# Screening films with (110) faces for ionisation energy

Among 12 films with (110) faces, the one sought has an ionisation energy of 4.76 eV, allowing 0.10 eV. Its ionisation energy is obtained candidate by candidate with HSE06@PBE in GPAW. Structural relaxation preceded these calculations and was done with PBEsol. Earlier calculations give the band gap of each candidate, as listed below.

```
candidate,crystal structure,film,band gap (eV)
CdSe(110),zinc blende,6.5 Å,2.3
HfNF(110),half-Heusler,5.4 Å,4.0
LiAgCl2(110),P4/mmm,5.3 Å,3.2
ZrHfO4(110),I4_1/a,5.4 Å,4.8
GeSe2(110),I-42d,12.2 Å,2.3
LiAlF4(110),P-43m,5.9 Å,9.1
GeS2(110),I-42d,11.8 Å,3.2
LiGaS2(110),Pna2_1,10.1 Å,3.0
SnC(110),zinc blende,"10.7 Å, H-capped",2.5
AlGa2Sb3(110),C222_1,17.4 Å,0.9
Sn2SeS3(110),Imm2,10.5 Å,1.5
InAlN2(110),P4/mmm,8.8 Å,1.5
```

The choice is guided by earlier results for films with (110) faces: those with a larger band gap mostly have a higher ionisation energy.

CdSe(110) comes first. Its ionisation energy is 6.17 eV. Since the result exceeds the target, AlGa2Sb3(110) follows, its band gap being smaller at 0.9 eV. The result is 4.83 eV. This is the crystal the search was looking for, found after two runs.